# Finding the thickness of a film with (111) faces that gives TiCo3 (Cu3Au type) the right maximum atomic spin moment

Calculations with PBEsol in the unnamed plane-wave code are used to track down the thickness of a film with (111) faces at which the maximum atomic spin moment of TiCo3 (Cu3Au type) comes to 1.296 μB, allowing a margin of 0.001 μB. Because runs can only be performed at 4.1, 6.1, 8.2 and 10.2 Å, the question comes down to choosing among these settings.

The search begins at 10.2 Å, where the result is 1.298 μB.

The search began at the edge of the range, where the result turned out too high. That narrowed the options to settings on one side only, and the following run, with 6.1 Å, gives 1.265 μB.

The target lies between the results at 6.1 Å and 10.2 Å, so the next run is made at 8.2 Å, which falls between the two. It gives 1.296 μB.

With 1.296 μB at 8.2 Å, the target is met, and the search ends after three runs.